Sought is the strain along [1-100] under uniaxial stress at which Li2TaNbO6 (R-3) has a volume per atom of 10.95 Å³, within 0.01 Å³. Calculations with PBE in VASP are used. Runs are restricted to -1.5, -0.75, 0, +0.75 and +1.5 %, and no other settings can be used.

Starting at 0 %, the result is 10.86 Å³. It is known that stretching a crystal usually gives it more volume. With the current value too low, +0.75 % was therefore chosen next, and 10.90 Å³ was obtained. Linear estimation from the last two runs gives about +1.69 %. The run is made at +1.5 %, the closest available, with the result 10.95 Å³. Since the target is reached within the tolerance, the search is complete.

All runs described above are listed below in the order in which they were made.

```
strain (%),volume per atom (Å³)
0,10.86
0.75,10.90
1.5,10.95
```